Here is how I searched the 11 crystals that contain niobium for one with a density of 5.1 g/cm³, to within 0.2 g/cm³. Each density was calculated separately with PET-OMAD-S in UPET.

Below is a table of the candidates with their mean atomic mass, known in advance.

| candidate | mean atomic mass (u) |
|---|---|
| Ti2Ta2NbCo5 (P4/mmm) | 85 |
| ScNbGa2 (Pmm2) | 69 |
| TiTaNbAl9 (Cm) | 47 |
| Sr2NbWO6 (P4/m) | 55 |
| Zr2Nb3N5 (R-3m) | 53 |
| Nb2CN (Pmmn) | 53 |
| NbW2Si4Ge2 (C2/m) | 80 |
| TiNbAl4CuRu (P-4m2) | 52 |
| NbTe4 (P4/mcc) | 121 |
| TaNbRh6 (P4/mmm) | 111 |
| Nb2WMo2 (R-3m) | 112 |

The choice was guided by earlier results for crystals that contain niobium, where those with a higher mean atomic mass mostly also have a higher density.

1. I started with NbW2Si4Ge2, whose density came out at 9.3 g/cm³.
2. To bring the value down, the next candidate needed a lower mean atomic mass, so I took TiTaNbAl9 (47 u), which gave 5.0 g/cm³.

This is therefore the crystal the search was meant to find, reached after two runs.